Calculations with r2SCAN in VASP were used to find the biaxial strain in the (001) plane at which Hg8Te7Se (Pmm2) attains a density of 7.741 g/cm³, within 0.010 g/cm³. The settings available for the runs are limited to -2.4, -1.2, 0, +1.2 and +2.4 %.

The search was begun at 0 %, where 7.681 g/cm³ was obtained. Because stretching a crystal usually lowers its density, a value that is too low indicates on which side the next setting should lie. Accordingly, -2.4 % was tried, with a result of 7.802 g/cm³. According to a straight line through the two latest results, the target lies at about -1.2 %. At -1.2 %, the nearest possible setting, 7.737 g/cm³ was obtained. This lies within the tolerance, and the search was ended after three runs.